The question is at which pressure the mean nearest-neighbour distance of Ti3VSi4 (Pm) equals 2.452 Å, to within 0.004 Å. It is answered by PBE calculations carried out in SIESTA 5.4.2. Runs are available only at the following settings: 0, 5, 10, 15 and 20 GPa.

Starting at 0 GPa, the result is 2.473 Å. The current result is too high. It is known that pressure usually brings the atoms closer together. Accordingly, 5 GPa is chosen next. Result: 2.450 Å. The tolerance is met. No further runs are made. The exact target value of 2.452 Å lies at about 4.57 GPa, according to interpolation between runs.